Among 12 crystals that contain strontium, I searched for a minimum direct gap of 3.78 eV within 0.10 eV, running PBEsol in VASP 6.6.1 for one candidate at a time. The formation energy of each candidate is known from earlier calculations:

```
candidate            formation energy (eV/atom)
SrMgSe2 (P4/mmm)                        -1.5163
SrLiAs (P-6m2)                          -0.9500
SrHf2PbO6 (I-42m)                       -3.0823
BaSrO4 (Pmn2_1)                         -1.9235
Sr4PtO6 (R-3c)                          -2.3706
SrHfSnPbO6 (P4/mmm)                     -2.4730
BaSrIN (R3m)                            -1.2052
SrMgHfTiO6 (Pmm2)                       -3.1410
Sr2ScNbO6 (Amm2)                        -3.1899
BaSrHfTiO6 (Pmmm)                       -3.3523
Ba2SrHf3O9 (Cmmm)                       -3.5048
SrW2O6 (C2/m)                           -2.4422
```

In crystals that contain strontium, the formation energy and minimum direct gap have mostly moved in opposite directions in earlier results: a higher formation energy, a smaller minimum direct gap. That is used to pick the next candidate.

1. First candidate: SrLiAs, with a minimum direct gap of 0.81 eV.
2. That is below target. Next is Ba2SrHf3O9, with a lower formation energy of -3.5048 eV/atom. Result: 3.77 eV.

Within tolerance: Ba2SrHf3O9 gives 3.77 eV. Total: two runs.